# Finding the biaxial strain in the (001) plane at which Si3GeC2 (I-4m2) reaches a chosen density

The aim here is a density of 3.921 g/cm³ for Si3GeC2 (I-4m2), accurate to 0.009 g/cm³, and the setting to vary is the biaxial strain in the (001) plane. All runs use PET-OMAD-S in UPET. The calculations are limited to a fixed set of settings, namely -4.5, -3, -1.5 and 0 %, and no values in between are available.

A first run at 0 % yields 3.794 g/cm³.

The value so far is too low. Since stretching a crystal usually lowers its density, the next setting should lie on the side this indicates, and so we take -3 %, which gives 3.920 g/cm³. This result is within the tolerance, so the search is finished.